Crystals of space group I-4m2 that contain germanium: identification of a crystal with a specified longitudinal speed of sound

Which of 14 crystals of space group I-4m2 that contain germanium has a longitudinal speed of sound of 3.99 km/s within 0.10 km/s? To answer this, the longitudinal speed of sound was calculated candidate by candidate using PET-OMat-S in UPET. The candidates and their known values of mean atomic mass are given in the table below.

```
candidate	mean atomic mass (u)
HfGeO4	52.5
Ge2SnPb2C	115.1
Ge4C	60.5
LaMnCoGe2	79.6
Si2Ge3Sn	65.5
Si4Ge2SnC3	41.2
Si4GeSn	50.6
Si6GeC7	23.2
SiGe9	68.2
Hf2SiGeO8	48.8
Si7Ge3	41.4
SrZnPdGe2	80.9
CaCoNiGe2	60.6
CoNi2Si3Ge3	53.2
```

For crystals of space group I-4m2 that contain germanium, earlier results indicate that the longitudinal speed of sound tends to be lower when the mean atomic mass is higher. This was used to select the next candidate. First, Si6GeC7 was calculated. The result is 11.00 km/s. The result is too high. The next candidate, Ge2SnPb2C, has a higher mean atomic mass (115.1 u) and gives 3.40 km/s. Since the value falls short of the target, SrZnPdGe2 was taken next because of its lower mean atomic mass of 80.9 u. The result is 3.96 km/s. With this result within the tolerance, the search is complete. It required three runs.